Finding the strain along [010] under uniaxial stress that gives PbZrO3 (Amm2) a wanted transverse strain

The aim is to find the strain along [010] under uniaxial stress at which PbZrO3 (Amm2) has a transverse strain of 0.3 %, to within 0.1 %. Runs are made with r2SCAN in VASP. The available settings are -2, -1, +1 and +2 %. Runs at other values are not possible.

A first calculation at +1 % gives −0.3 %. Current value: too low. Because a crystal that is stretched in one direction usually shrinks across it, the search moves toward −2 %. Result: 0.7 %.

A straight line through the last two runs reaches the target at about −0.8 %. The nearest available setting is −1 %, which gives 0.3 %. This is within the tolerance, so the search stops here.